Sought here is the biaxial strain in the (001) plane at which TaV2 (cubic Laves) attains a density of 10.443 g/cm³, within 0.010 g/cm³, as calculated with SevenNet-0 in SevenNet. At present, runs can be set up at -4.5, -3, -1.5 and 0 % only.

The first run, at -3 %, gives 10.531 g/cm³. It is known that stretching a crystal usually lowers its density. As the current value is too high, the next setting is -1.5 %, and it gives 10.441 g/cm³. Since the result falls within the tolerance of the target, the search ends.